I want the maximum zone-centre phonon frequency without LO shift of CdZnS2 (P-4m2) to come to 310.5 cm⁻¹, within 1.0 cm⁻¹, and I search for the biaxial strain in the (001) plane that achieves this with PET-OMAD-S+D3(BJ) calculations in UPET. You can choose among -2.4, -1.2, 0, +1.2 and +2.4 %, since these are the settings at which runs can be done.

I begin with −2.4 %, which yields 328.5 cm⁻¹. My first run already used a setting at one end of the range, and its value came out too high. That leaves only settings on one side, so I try 0 % next. It gives 316.6 cm⁻¹. Drawing a straight line through the last two results, I expect the target near +1.2 %. I run the closest available setting, +1.2 %, and get 310.7 cm⁻¹. This meets the target of 310.5 cm⁻¹ within the tolerance, and the search stops.